### Finding the biaxial strain in the (0001) plane that gives ScAl3O6 (R3) its target mean nearest-neighbour distance

The question for ScAl3O6 (R3) is at which biaxial strain in the (0001) plane its mean nearest-neighbour distance reaches 1.893 Å, within 0.001 Å. We are answering it with MACE-MPA-0 calculations in MACE 0.3.16. Only -1.5, -1, -0.5 and 0 % are open to us as settings for the runs.

We started at 0 % and got 1.898 Å.

Our current value is too high, and stretching a crystal usually moves its atoms apart. That tells us which side to search, so the next setting was -1 %, giving 1.887 Å.

From the last two points, a straight line hits the target at roughly -0.45 %. The closest setting on offer is -0.5 %, with a result of 1.893 Å.

That result falls inside the tolerance, which completes the search.